**Finding the biaxial strain in the (010) plane that gives NbW2MoS8 (Pmm2) the wanted strain normal to the plane**

Goal: find the biaxial strain in the (010) plane at which NbW2MoS8 (Pmm2) has a strain normal to the plane of −0.253 %, give or take 0.050 %. Method: PBE+D3(BJ) in the unnamed plane-wave code. For this check, the available settings are -2, -1, +1 and +2 %, so the answer has to come from one of those.

Starting point +2 %, result −0.484 %. The value so far is too low. Since a crystal that is stretched in a plane usually gets thinner across it, the next run goes to −1 %, which gives 0.275 %.

A straight line through the last two runs reaches the target at about +1.1 %. The nearest available setting is +1 %, which gives −0.248 %. This one is inside the tolerance, and the search ends with three runs.